For PbTe (rock salt), find the pressure that gives a lattice parameter a of 6.2755 Å, to within 0.0040 Å. You compute each setting with LDA in CP2K. For this task, you pick your runs from 0, 0.5, 1, 1.5 and 2 GPa and from nothing else.

A first calculation at 0 GPa gives 6.3535 Å. The current value is too high. From physics we know that pressure usually shortens the lattice parameters, so 0.5 GPa is the sensible next choice. It yields 6.3317 Å. A straight line through the two latest points meets the target at roughly 1.79 GPa. At 2 GPa, the nearest setting, the result is 6.2742 Å. This lies within the tolerance, so the search stops.